Tuning the band gap of CsCdBr3 (P6_3/mmc) by shear strain between [11-20] and [1-100]

Using FLEUR MaX-R8.1 with PBE, runs at several values of the shear strain between [11-20] and [1-100] are made until the band gap of CsCdBr3 (P6_3/mmc) is within 0.006 eV of 2.930 eV. The structures used here come from an earlier relaxation with PBEsol. Runs are available only at the following settings: 0, +1.8, +3.6 and +5.4 %.

The first run, at +5.4 %, gives 2.850 eV.

Since the first value, taken at one end of the available settings, was too low, the remaining candidates all lie on a single side. Next comes +1.8 %, and it gives 2.929 eV.

That falls within the tolerance, which completes the search in two runs.